The aim is to find the pressure at which the lattice parameter c of ZnIn2O4 (Pnma) reaches 10.2775 Å, within 0.0100 Å. This is determined by calculations with PBEsol in SIESTA. Runs are restricted to the settings 0, 1.5, 3, 4.5 and 6 GPa.

The initial run is made at 0 GPa and gives 10.3606 Å. At this stage the result was too high. It is known that pressure usually shortens the lattice parameters. Accordingly, the search moved to 1.5 GPa, where the calculated value was 10.2743 Å. As this is within the tolerance of the target value, no further runs were made. The search required two runs. An interpolation between the runs gives about 1.44 GPa for exactly 10.2775 Å.